**Search for a target effective hole mass among single layers**

This record addresses the following question: which of 12 single layers has an effective hole mass of 0.58 mₑ, within 0.08 mₑ? The effective hole mass is calculated for one candidate at a time with PBE in GPAW 26.7.0.

Each candidate's minimum direct gap has already been calculated. The values are given in the table below.

| candidate | minimum direct gap (eV) |
|---|---|
| PbCl2 | 3.6 |
| SnI2 | 2.4 |
| AlInCdSe4 | 0.4 |
| LiGaBr4 | 2.1 |
| PbBr2 | 3.2 |
| HfSe2 | 1.5 |
| YSnSbTe4 | 0.6 |
| AuBr | 2.1 |
| PbI2 | 2.8 |
| Hf2TiSeS5 | 0.4 |
| W2Se3O | 1.9 |
| ScSbSe3 | 1.4 |

Earlier results for single layers show that those with a larger minimum direct gap mostly have a larger effective hole mass. This guides the choice of the next candidate. Calculated first, PbI2 has an effective hole mass of 1.31 mₑ. To bring the result down, a crystal with a smaller minimum direct gap is chosen, namely W2Se3O at 1.9 eV, and it yields 2.65 mₑ. W2Se3O moved the result away from the target, showing that the minimum direct gap is not all that matters. As the result exceeds the target, the next candidate should have a smaller minimum direct gap. AlInCdSe4, with 0.4 eV, yields 0.60 mₑ. With this result the target of 0.58 mₑ is met within the tolerance, and this crystal is therefore the answer.